Which biaxial strain in the (110) plane gives SiC (zinc blende) a density of 2.977 g/cm³, within 0.010 g/cm³? Runs with PBEsol in ABINIT 10.8.3 settle the question. Calculations are available only at the following settings: 0, +1.5, +3 and +4.5 %.

The search begins at 0 %, with a result of 3.219 g/cm³. Because stretching a crystal usually lowers its density and the value so far is too high, +3 % is the setting to try next. It gives 3.057 g/cm³. A straight line through the two latest runs gives about +4.5 %. Rounded to the nearest setting, +4.5 %, the run yields 2.978 g/cm³. With this value inside the tolerance, the search is complete after three runs.